The target is a density of 3.580 g/cm³ for VAl3 (I4/mmm), within 0.010 g/cm³. The setting to vary is the biaxial strain in the (001) plane. Each run uses PET-MAD-S 1.6 in UPET. The choice of setting is limited to 0, +1.2, +2.4 and +3.6 %.

First run: 0 %. Result: 3.803 g/cm³.

So far the value is too high. Since stretching a crystal usually lowers its density, we move to +1.2 %. The result is 3.726 g/cm³.

From the last two runs, a straight line puts the target at about +3.5 %. The nearest setting is +3.6 %. There we get 3.581 g/cm³.

The value lies within the tolerance, so we stop.

All runs described above are listed here in order.

| strain (%) | density (g/cm³) |
|---|---|
| 0 | 3.803 |
| 1.2 | 3.726 |
| 3.6 | 3.581 |